The goal is a strain normal to the plane of −0.859 %, within 0.200 %, for AlIn3O6 (R3), and the setting we vary is the biaxial strain in the (10-10) plane. All runs use LDA in VASP 6.6.1. Runs are only possible at the following settings: -2, -1, +1 and +2 %.

At −2 %, the first calculation yields 1.787 %.

Our current value is too high. Physics points the way here: a crystal that is stretched in a plane usually gets thinner across it. Following that, we moved to +1 % and obtained −0.836 %. This meets the tolerance, and the search is finished.